We search 9 sheets that contain silicon for an ionisation energy of 5.43 eV, allowing 0.06 eV. One candidate at a time is calculated with HSE06+D3 in VASP.

The band gap of every candidate is already known from earlier calculations. The table lists these values.

| candidate | form | band gap (eV) |
|---|---|---|
| SiSbTe3 | single layer | 1.556 |
| SiS2 | 2 layers | 2.276 |
| Al2Si4O11 | 2 layers | 6.221 |
| YSiTe3 | single layer | 1.654 |
| SiTe2 | 2 layers | 1.935 |
| SiS | 2 layers | 0.979 |
| ScSiTe3 | 2 layers | 1.284 |
| SiBiTe3 | 2 layers | 1.653 |
| InSiTe3 | 2 layers | 1.280 |

Earlier results hold a useful trend for sheets that contain silicon. Their ionisation energies mostly rise with their band gaps, so a larger band gap points to a higher ionisation energy, and this guides the choice. We start with InSiTe3 and obtain 5.61 eV. Above the target: the next choice is SiS, with a smaller band gap of 0.979 eV, giving 5.44 eV. That meets the tolerance. The search ends here after two runs.